## Tuning the lattice parameter a of CuWO4 (P-1) by pressure

We ask at which pressure the lattice parameter a of CuWO4 (P-1) reaches 4.580 Å, within 0.007 Å. PBEsol calculations in VASP 6.6.1 answer this. Calculations are available only at 0, 1.5, 3 and 6 GPa.

We start at 0 GPa. This gives 4.665 Å.
The value so far is too high. Since pressure usually shortens the lattice parameters, the next run uses 1.5 GPa. It gives 4.619 Å.
Drawing a straight line through the last two results points to about 2.8 GPa. At the nearest setting, 3 GPa, the result is 4.582 Å.
The tolerance is met, and the search ends here.